Selecting from films with (10-10) faces that contain sulfur a crystal of given minimum direct gap

Among 12 films with (10-10) faces that contain sulfur, we seek one whose minimum direct gap is 1.91 eV within 0.07 eV, calculating candidates one by one with PBE in GPAW. From earlier work, the mean nearest-neighbour distance is available for each of the candidates, and is collected in the following table.

| candidate | crystal structure | film | mean nearest-neighbour distance (Å) |
|---|---|---|---|
| Cd2SeS(10-10) | – | 8 Å, S at the surface | 2.5188 |
| PbS(10-10) | P6_3mc | 3.6 Å | 2.8090 |
| Zn3Se2S(10-10) | P6_3mc | 6.9 Å | 2.3564 |
| Sn2PbS3(10-10) | P-3m1 | 10.8 Å | 2.6977 |
| Mg3Cd3Te2SeS3(10-10) | P31m | 19.5 Å | 2.5370 |
| ZnS(10-10) | wurtzite | 10.0 Å | 2.2958 |
| ScInS3(10-10) | P6_3/mmc | 10.8 Å | 2.5217 |
| Ge2TeS(10-10) | – | 7 Å, S at the surface | 2.6996 |
| CaMgS2(10-10) | R-3m | 5.6 Å | 2.5515 |
| NaS(10-10) | P-62m | 17.7 Å | 2.4924 |
| ZnPbSeS(10-10) | P6_3mc | 6.8 Å | 2.5131 |
| Hg2SeS(10-10) | P6_3mc | 3.8 Å | 2.5367 |

The choice is guided by earlier results for films with (10-10) faces that contain sulfur, in which the minimum direct gap is mostly smaller where the mean nearest-neighbour distance is larger.

We begin with ScInS3(10-10), which gives 0.97 eV. To raise the result, a candidate with a smaller mean nearest-neighbour distance is needed, and Zn3Se2S(10-10) (2.3564 Å) is calculated next, giving 1.88 eV. This is the crystal that was looked for, and no further candidates need be examined.